## Finding a crystal with a chosen density among crystals that contain nickel

Among 11 crystals that contain nickel, one with a density of 6.5 g/cm³ is wanted, to within 0.2 g/cm³. The density is obtained for each candidate in turn with SevenNet-l3i5, using SevenNet.

The search is guided by the mean atomic mass, known for all candidates and given below.

\begin{tabular}{lrr}
\hline
candidate & structure & mean atomic mass (u) \\
\hline
NiPd2PtGe4 & Pm & 94.64 \\
Ta2Ni & antifluorite & 140.20 \\
Mn2Ni3Pd3N2 & P4mm & 63.32 \\
Zr6Ga2Ni & P-62m & 82.83 \\
Al7Co4Ni3 & P3m1 & 42.91 \\
FeNi5 & P-3m1 & 58.22 \\
CoNi3Si8 & P4/mmm & 38.31 \\
ZrHfCo2Ni2Si4 & C2/m & 61.73 \\
NiPtGe & I-4m2 & 108.80 \\
FeNiO2 & P4/mmm & 36.63 \\
Co3Ni2Cu & P-3m1 & 59.62 \\
\hline
\end{tabular}

Among crystals that contain nickel, a higher mean atomic mass has mostly gone with a higher density in earlier results, and the choice of candidates is guided by this.

1. For NiPtGe, the first candidate, the density comes out at 11.7 g/cm³.
2. Too high, so the search moves to a lower mean atomic mass. Al7Co4Ni3, at 42.91 u, yields 5.5 g/cm³.
3. A straight line through the last two results puts the target at a mean atomic mass of about 53.54 u. Of the candidates left, FeNi5 comes closest (58.22 u), and it gives 8.8 g/cm³.

The search was closed after three runs without a match. On the results so far and the rule guiding the search, the crystal sought should have a mean atomic mass between 42.91 u and 58.22 u, yet none of the untried candidates falls within that interval. The closest value found was that of Al7Co4Ni3, at 5.5 g/cm³.